### ReO3 (ReO3 type): setting the mean nearest-neighbour distance by changing the pressure

The target is a mean nearest-neighbour distance of 1.891 Å for ReO3 (ReO3 type), with a tolerance of 0.002 Å. The pressure is varied, and each setting is calculated with rev-vdW-DF2 in VASP 6.6.1. Only the values 0, 5, 10 and 20 GPa can be sampled in the calculations.

A first run at 10 GPa yields 1.869 Å. The value is too low at this point. We moved to 5 GPa, since pressure usually brings the atoms closer together. The new value is 1.880 Å. A linear estimate from the last two runs puts the target near 0.0 GPa. The closest setting is 0 GPa. It gives 1.892 Å. The value is within the tolerance. No further runs are needed. The search took three runs.